### Crystals of three elements: screening by band gap

Candidates are 12 crystals of three elements. Want band gap at 2.2 eV, within 0.3 eV. SCAN in GPAW, one at a time. Structures were relaxed beforehand with a different method, r2SCAN.

Table of candidates with their known mean atomic mass:

```
candidate          mean atomic mass (u)
W2SiGe3 (Amm2)                    102.3
BeCd3S4 (I-42m)                    59.3
In6AsP5 (C222)                     76.6
NaCu4S4 (P-3m1)                    45.0
GaAlN2 (I-42d)                     31.2
K2PtCl6 (Fm-3m)                    54.0
HgCdSe2 (P3m1)                    117.7
BaBe2Sb2 (I4/mmm)                  79.8
Na3AlF6 (Fm-3m)                    21.0
TiAlSi (Fdd2)                      34.3
LiAsF6 (R-3)                       24.5
MgZrN2 (P3m1)                      35.9
```

For crystals of three elements, a higher mean atomic mass mostly goes with a smaller band gap. That is from earlier results. We use it to pick the next candidate.

Na3AlF6 first. Result: 7.0 eV. The value is too high. With a higher mean atomic mass of 76.6 u, In6AsP5 is next and gives 0.7 eV. Linear estimate: mean atomic mass near 63.4 u. Nearest remaining candidate is BeCd3S4, at 59.3 u. Got 2.1 eV. The crystal we looked for is found. The search ends.